My aim was to find the biaxial strain in the (001) plane for which the in-plane stress of Co3Pd (C2/m) comes to -4.14 GPa with an accuracy of 0.60 GPa. I did this with MACE-MPA-0 in MACE. My calculations are limited to the settings -1.5, -0.75, +0.75 and +1.5 %.

I started at -1.5 % and got -5.91 GPa.

Because more stretching needs more tensile stress, and my value was too low, I tried +0.75 % next and obtained 2.53 GPa.

From a linear estimate based on the last two runs, the target should be at about -1.03 %. I ran the closest available setting, -0.75 %, and got -2.80 GPa.

I found no setting that works. The neighbouring settings -1.5 % and -0.75 % give results on either side of -4.14 GPa, yet both are outside the tolerance. Of the two, -0.75 % comes closest with -2.80 GPa, and a linear estimate puts the target at about -1.07 %.